At what strain along [010] under uniaxial stress would the band gap of CaMgCl4 (C2/m) reach 7.58 eV, within 0.01 eV? Calculations with r2SCAN0 in the unnamed plane-wave code were used to find out. The atomic positions and cells came from an earlier relaxation with PBE+D3(BJ). Only a fixed set of settings was available for the simulations: -1, 0, +1 and +2 %.

Starting at 0 %, the calculation returned 7.62 eV. The value was above the target, but one run gave no direction, so the next was made at +2 %, giving 7.53 eV.

A linear estimate from the last two runs put the target near +0.9 %, so the run was made at +1 %, the closest setting available. It gave 7.58 eV. This matched 7.58 eV closely enough, and the search was complete.

Each run mentioned above is listed here in the order in which it was done.

```
strain (%),band gap (eV)
0,7.62
2,7.53
1,7.58
```